One of 10 crystals of space group P3m1 with a Debye temperature of 402 K, within a tolerance of 8 K, is sought. The candidates are calculated in turn with PET-OMAD-S, using UPET.

Earlier calculations provide the mean nearest-neighbour distance for every candidate. These values are collected in the following table.

```
candidate,mean nearest-neighbour distance (Å)
Si3GeSn2,2.484
MgTiAlInN4,2.003
AlGaBiAs,2.557
Al2SbP,2.451
GaAgTeSe,2.752
ZnCd2TeS2,2.510
YInN2,2.186
Al2GaSbAs2,2.490
TaWN,2.130
HfTaWN3,2.178
```

The selection makes use of the observation, from earlier results for crystals of space group P3m1, that a larger mean nearest-neighbour distance is mostly accompanied by a lower Debye temperature.

For the first candidate, AlGaBiAs, the calculation gives 219 K.

To raise the result, a crystal with a smaller mean nearest-neighbour distance is required, and HfTaWN3, with 2.178 Å, is selected. It gives 402 K.

This crystal meets the target of 402 K within the tolerance and is thus the one that was sought. The search required two runs.